Strain normal to the plane of SrRuO3 (I4/mcm) as a function of biaxial strain in the (001) plane

Goal: find the biaxial strain in the (001) plane at which SrRuO3 (I4/mcm) has a strain normal to the plane of −0.79 %, within 0.08 %. We use PBEsol calculations in the unnamed plane-wave code. The data set covers -1, -0.5, +0.5 and +1 % and no other settings.

The search begins at −1 %, with a result of 0.85 %. The last value was too high. It is known that a crystal that is stretched in a plane usually gets thinner across it. The next run therefore uses +0.5 %, and the result is −0.42 %. A straight line through the last two runs reaches the target at about +0.94 %. The nearest available setting is +1 %. It gives −0.84 %. The result is within the tolerance, so no further run is needed.

Below is the full list of runs, in the order they were made.

| strain (%) | normal strain (%) |
|---|---|
| −1 | 0.85 |
| 0.5 | −0.42 |
| 1 | −0.84 |